To identify which of 15 crystals of space group Pnnm reaches a mean nearest-neighbour distance of 2.36 Å within 0.04 Å, the mean nearest-neighbour distance is calculated candidate by candidate with PET-OMAD-S as implemented in UPET 0.3.1. Known values of the mean atomic mass for the candidates are collected in the following table.

```
candidate  mean atomic mass (u)
AlH3                          8
CdCl2                        61
OsSb2                       145
ZnCl2                        45
RuB4                         29
CuSe2                        74
RuTe2                       119
WSb2                        142
OsP2                         84
OsAs2                       113
PtGe2                       113
CuPtSn2                     124
In4Se3                       99
CaF2                         26
CaI2                         98
```

Earlier results indicate that, within crystals of space group Pnnm, the mean nearest-neighbour distance mostly rises with the mean atomic mass: those with a higher mean atomic mass have a larger mean nearest-neighbour distance. The search was directed on this basis.

A value of 3.09 Å is found for the first candidate, CaI2. This result is too high, so a crystal with a lower mean atomic mass is taken next: AlH3, with a mean atomic mass of 8 u. It gives 1.71 Å. The last two results, joined by a straight line, indicate a mean atomic mass of approximately 50 u. The candidate closest to this, ZnCl2 (45 u), gives 2.39 Å. The target of 2.36 Å is reached within the tolerance, and the search was completed after three runs with this crystal.